MoTe2 (P6_3/mmc): vary number of layers until the ionisation energy is 4.99 eV (tolerance 0.01 eV). Calculated with rev-vdW-DF2 using Quantum ESPRESSO. Runs are available only at 1, 2, 3 and 4 layers.

The first calculation, at 1 layer, gives 5.06 eV. Result of the first run is above the target. That run already sat at the limit of the range, so the search can only move one way. 3 layers gives 4.95 eV. Since the target falls between 1 layer and 3 layers, the next run is at 2 layers. It gives 4.99 eV. That meets the tolerance. No further runs needed.